One candidate at a time, the change in volume per atom of 11 point defects in crystals that contain oxygen is calculated with PBEsol in the unnamed code until one comes to 3.930 %, within 0.200 %. From earlier calculations, the distance to the site's neighbours values are as follows.

```
candidate  crystal structure                      defect  mean distance to neighbours (Å)
CaTiGeO5                C2/c  In-doped, cell of 32 atoms                             2.13
VTlO3                   Pbcm   N-doped, cell of 40 atoms                             1.74
Li7TaO6                   R3   S-doped, cell of 56 atoms                             2.29
Li2PNO2               Cmc2_1  Ge-doped, cell of 36 atoms                             1.79
NbAlO4                  C2/m                      25% Ga                             1.97
LiLaTi2O6               Pmm2  Hf-doped, cell of 40 atoms                             2.04
Ga4GeO8                 C2/m  Hg-doped, cell of 26 atoms                             2.22
AlInO3                   R32   N-doped, cell of 40 atoms                             2.05
TiSi2O6                   C2  Ag-doped, cell of 36 atoms                             1.96
MnInO3              P6_3/mmc  Sn-doped, cell of 30 atoms                             2.01
YNbO4                   P2/c                     12.5% N                             1.97
```

Among point defects in crystals that contain oxygen, a larger distance to the site's neighbours mostly goes with a larger change in volume per atom, according to earlier results. The search uses this.

For Ag-doped TiSi2O6, the first candidate, the change in volume per atom comes out as -1.273 %. To bring the value up, S-doped Li7TaO6 is taken next, with a larger distance to the site's neighbours of 2.29 Å. It gives 3.801 %. The target value 3.930 % is met by this crystal, and the search stops.